The question here is at which biaxial strain in its plane the film height of PtSnTe4 (single layer) reaches 3.24 Å, within 0.01 Å. I answered it with MACE-MPA-0 calculations in MACE. Keep in mind that we can run it at 0, +1.2, +2.4 and +3.6 %, and at no other setting.

The first setting tried was +3.6 %, and it gave 3.14 Å.

Next comes +1.2 %, with a result of 3.24 Å. The reason for this choice is that the first run, at an end of the available settings, gave a value that was too low, which leaves only one side open.

This result is close enough to 3.24 Å, so no further runs are needed. The search took two runs in total.